## NaBiS2 (R-3m): adjusting share of Na replaced by Li to reach a chosen density

Using PBE in GPAW, we look for the share of Na replaced by Li at which the density of NaBiS2 (R-3m) comes to 5.349 g/cm³, with a tolerance of 0.020 g/cm³. Our runs are limited to the settings 0, 33.3, 66.7 and 100 %.

The search starts at 33.3 %, where the result is 5.123 g/cm³. This is too low, and one run does not show which way to move, so we make a second run at 0 %. It gives 5.035 g/cm³. We reverse the direction and run at 100 %, on the other side, which gives 5.352 g/cm³. This meets the target of 5.349 g/cm³ within the tolerance, and the search finishes after three runs. Interpolation between the runs places the exact value of 5.349 g/cm³ at about 99.1 %.